The search covers 12 crystals that contain titanium. The goal is a density of states near the Fermi level within 0.030 states/eV per atom of 0.830 states/eV per atom, computed with PBE in Quantum ESPRESSO 7.5 for one candidate after another. All structures were taken from an earlier relaxation with PBEsol.

The following table gives the mean atomic mass, already known, for each candidate.

\begin{tabular}{lrr}
\hline
candidate & structure & mean atomic mass (u) \\
\hline
Ti3Mo3Si4 & Amm2 & 54.38 \\
Ti4Fe2CN & P-3m1 & 41.15 \\
Ti5C2N3 & I4/mmm & 30.54 \\
TiTaAlC & P-3m1 & 66.95 \\
HfTiCN & P4/mmm & 63.09 \\
TiAgPd2 & Heusler & 92.14 \\
TiNbMo2 & Imm2 & 83.17 \\
TiCuW2 & R3m & 119.77 \\
Ti4Ga2CN & P-3m1 & 44.62 \\
Ti2NbMoN4 & P4/mmm & 42.58 \\
CsTiICl2 & P4/mmm & 75.72 \\
ZrTiMoN3 & I4mm & 46.18 \\
\hline
\end{tabular}

Earlier calculations on crystals that contain titanium show mean atomic masses and densities of states near the Fermi level rising mostly together: a higher mean atomic mass tends to come with a higher density of states near the Fermi level. The search relies on this.

1. We begin with TiCuW2. Its density of states near the Fermi level comes out as 1.069 states/eV per atom.
2. The result lies above the target. A crystal with a lower mean atomic mass comes next, TiAgPd2 (92.14 u), and gives 0.991 states/eV per atom.
3. A straight line through the last two results puts the target at a mean atomic mass of about 35.11 u. Of the remaining candidates, Ti5C2N3 comes nearest (30.54 u) and gives 0.354 states/eV per atom.
4. The last two results, joined by a straight line, point to a mean atomic mass of roughly 76.57 u. Among those left, CsTiICl2 is closest at 75.72 u, and its result is 0.720 states/eV per atom.
5. A linear estimate from the last two results places the target near a mean atomic mass of 89.30 u. The closest candidate left is TiNbMo2, at 83.17 u, which yields 0.841 states/eV per atom.

This crystal is the one that was looked for, so the search ends after five runs.